Which of the crystals of four elements meets the formation energy target

This search goes through 9 crystals of four elements, one at a time, until one shows a formation energy of −3.2726 eV/atom within 0.1000 eV/atom. Method: WC in SIESTA.

Each candidate and its volume per atom, computed earlier:

| candidate | structure | volume per atom (Å³) |
|---|---|---|
| ZrNbPd2Si4 | Pm | 15.67 |
| Al2Ga3InP6 | P3m1 | 21.48 |
| HfPbO2F2 | R3m | 13.66 |
| Hf2TiNbO8 | I-42m | 10.62 |
| Ga5InSb3P3 | Cm | 25.41 |
| TiTaSiGe | Pmmm | 15.58 |
| LiZn4Bi2P | P4/mmm | 26.23 |
| ZrRuSiN | R3m | 14.12 |
| Sr2NbSnO6 | P4/mmm | 13.62 |

For crystals of four elements, earlier calculations found a higher formation energy mostly where the volume per atom is larger. The next candidate is picked on that basis.

1. HfPbO2F2 is calculated first and gives −2.9333 eV/atom.
2. The value lies above the target. A smaller volume per atom is called for, and Sr2NbSnO6, at 13.62 Å³, gives −2.6252 eV/atom.
3. Sr2NbSnO6 breaks the rule of thumb: its result lies further from the target. The volume per atom does not settle everything, and the search continues. Since the value is too high, Hf2TiNbO8 is tried next for its smaller volume per atom of 10.62 Å³. It gives −3.2525 eV/atom.

That matches the target of −3.2726 eV/atom within the tolerance. Search done after three runs.